We looked for the share of Si replaced by Sn that brings the volume per atom of Si3Ge3N8 (P-6) to 11.33 Å³, with a tolerance of 0.10 Å³, using PBEsol in VASP. The calculations could be done at 0, 33.3, 66.7 and 100 % only.

The run at 66.7 % comes out at 13.20 Å³. The result is too high. With only one point the direction is unclear, so we checked 33.3 % as well: 12.38 Å³.

The direction was right but the step too short. At 0 %, further along, the result is 11.36 Å³. That is within the tolerance, so the search stops here.